At what pressure does the change in volume per atom of GaCuSe2 (I-42d) reach -1.45 %, to within 0.20 %? This is answered with a series of PBEsol+U calculations in VASP. Calculations can be carried out only at 1, 2, 3 and 4 GPa, so any answer is restricted to these settings.

At 2 GPa, the initial run yields -2.76 %. Too low. A single run cannot indicate the direction of change, so we try 1 GPa next, which gives -1.44 %. The result is close enough to -1.45 %, and the search stops here after two runs. Between the runs made, the value of -1.45 % itself would be reached at approximately 1.01 GPa.